Choosing the biaxial strain in the (0001) plane that gives Y4Zr3HfO14 (R-3m) a target band gap

In this exercise we ask at which biaxial strain in the (0001) plane the band gap of Y4Zr3HfO14 (R-3m) reaches 2.830 eV, within 0.010 eV. We answer it with vdW-DF-cx calculations in SIESTA 5.4.2. Keep in mind that the geometries come from an earlier relaxation with r2SCAN. For this exercise, a calculation can be done at -3, -1.5, 0, +1.5 and +3 %, but not in between or beyond these values.

As a starting point we take -3 %, which gives 2.691 eV.

We began at one end of the range and got a value below the target. The search can only continue in one direction now. Trying -1.5 % gives 2.831 eV.

The result falls within the tolerance, so the search is finished after two runs.